Calculations with PBE in the unnamed plane-wave code, one candidate at a time, are used to find which of 10 crystals of space group P-62m has an elastic constant C12 of 190.95 GPa, allowing 7.00 GPa. Each candidate's mean nearest-neighbour distance has been calculated before, and those values are collected below.

| candidate | mean nearest-neighbour distance (Å) |
|---|---|
| MgCuP | 2.50 |
| Ta2WN3 | 2.06 |
| Rb5CuSe3 | 3.00 |
| Mg3ZnIn2 | 3.02 |
| LaMgGa | 3.03 |
| Rb5AgSe3 | 3.10 |
| AlNi6Sn2 | 2.46 |
| LaInAu | 3.04 |
| CaLiAs | 2.84 |
| Rb5AuSe3 | 3.09 |

For crystals of space group P-62m, previous calculations show that those with a larger mean nearest-neighbour distance usually have a lower elastic constant C12, and the search makes use of this trend. First in line is Rb5CuSe3, with a calculated elastic constant C12 of 16.72 GPa. The result falls short, which calls for a crystal with a smaller mean nearest-neighbour distance. The choice falls on Ta2WN3, at 2.06 Å, and the calculation gives 255.85 GPa. The value lies above the target. A larger mean nearest-neighbour distance is needed, and AlNi6Sn2, with 2.46 Å, gives 125.29 GPa. The search closes here with nothing found. The results so far, read together with the rule that guided each choice, place the wanted mean nearest-neighbour distance between 2.06 Å and 2.46 Å. No candidate left to try lies in that range, and the closest any result came was Ta2WN3's 255.85 GPa.